Searching crystals of space group Pm that contain selenium for a given longitudinal speed of sound

Which of 14 crystals of space group Pm that contain selenium has a longitudinal speed of sound of 4.2 km/s, within 0.1 km/s? To answer this, the candidates are calculated one at a time with PET-OMAD-S in UPET 0.3.1. The table below lists the mean atomic mass of each candidate. These values are already known.

```
candidate       mean atomic mass (u)
Mg3CdHgSe4S                    73.39
Sn6Te2Se3S                    103.04
Ta3NbSe6                      110.96
Cd6Te3Se2S                    103.94
Zn2Pb6Se5S3                   116.56
Mg3Cd5Hg2Se8S2                 86.60
MgZn8CdSe10                    72.47
Cd4Te2SeS                     101.98
Pb6Te2Se3S                    147.28
Zn3HgTeSe2S                    89.29
Li2YSbTeSe3                    73.63
ZnCd3Se4                       89.81
Hg6Sn2TeSe7                   132.58
Ge6Te2Se3S                     80.00
```

The choice is guided by earlier results. For crystals of space group Pm that contain selenium, those with a higher mean atomic mass mostly show a lower longitudinal speed of sound.

The search begins with Pb6Te2Se3S, which gives 3.1 km/s.

The value is too low. So the search moves to a lower mean atomic mass. The next candidate is Mg3Cd5Hg2Se8S2 (86.60 u), which gives 3.6 km/s.

Since this is too low, MgZn8CdSe10 is chosen next. Its mean atomic mass, 72.47 u, is lower. It gives 4.2 km/s.

So this crystal meets the target of 4.2 km/s. The search stops.